We search 12 crystals with the hcp structure for one with a Debye temperature of 349.0 K, within 10.0 K, computing candidates one by one with PET-OMat-S in UPET.

Below, each candidate is listed with its volume per atom from earlier calculations.

```
candidate  volume per atom (Å³)
Co                        10.79
Y                         32.85
Cu                        11.81
Re                        15.04
Hf                        22.41
Be                         7.84
Os                        14.36
Pt                        15.73
Ni                        10.81
Li                        20.11
Ir                        14.56
Zr                        23.40
```

Earlier results for crystals with the hcp structure show that those with a larger volume per atom mostly have a lower Debye temperature. This guides the choice of candidates. We start with Zr, which gives 245.4 K. Below target, so we choose a smaller volume per atom. Li (20.11 Å³) gives 337.3 K. With the result too low, we turn to Pt, which has a smaller volume per atom (15.73 Å³). Result: 161.0 K. The rule of thumb fails for Pt, whose result moved away from the target. Volume per atom is not everything, so we keep going. With the result too low, we turn to Cu, which has a smaller volume per atom (11.81 Å³). Result: 340.9 K. With 340.9 K, Cu reaches the target of 349.0 K. This took four runs.